### Which of the crystals of space group R3 has the wanted formation energy

Task: among 13 crystals of space group R3, find one with a formation energy of -0.729 eV/atom, within 0.100 eV/atom. The formation energy is calculated one candidate at a time with PBEsol in VASP.

Already at hand is the mean atomic mass of every candidate:

| candidate | mean atomic mass (u) |
|---|---|
| ScGaO3 | 32.54 |
| ScTiBi2O6 | 60.68 |
| InAu4Sn | 170.23 |
| Ca3Ga3Ge2SnH3 | 49.70 |
| YScO3 | 36.37 |
| MnFeCo6Si8 | 43.07 |
| HfTiMn2O6 | 43.22 |
| Li2WGeTe6 | 103.59 |
| Al3Pd4Ge | 72.41 |
| Pd4Se5S3 | 76.39 |
| SrYTiB2O7 | 29.83 |
| ZrTiMn2O6 | 34.50 |
| Li4TaNbVBiO12 | 37.68 |

Earlier results for crystals of space group R3 show that a higher mean atomic mass mostly goes with a higher formation energy. This guides the choice. First up: ZrTiMn2O6. Result: -2.527 eV/atom. Too low. A crystal with a higher mean atomic mass comes next: Li2WGeTe6, at 103.59 u. It gives -0.168 eV/atom. The last two points suggest, on a straight line, a mean atomic mass of about 87.16 u. With 76.39 u, Pd4Se5S3 is the closest remaining choice, giving -0.280 eV/atom. To bring the value down, the next candidate has a lower mean atomic mass: ScTiBi2O6 (60.68 u). It returns -2.287 eV/atom. Linear estimate from the last two results: a mean atomic mass near 72.88 u. Of the remaining candidates, Al3Pd4Ge, at 72.41 u, comes nearest. Result: -0.815 eV/atom. The search ends here, after five runs. This crystal is the one sought.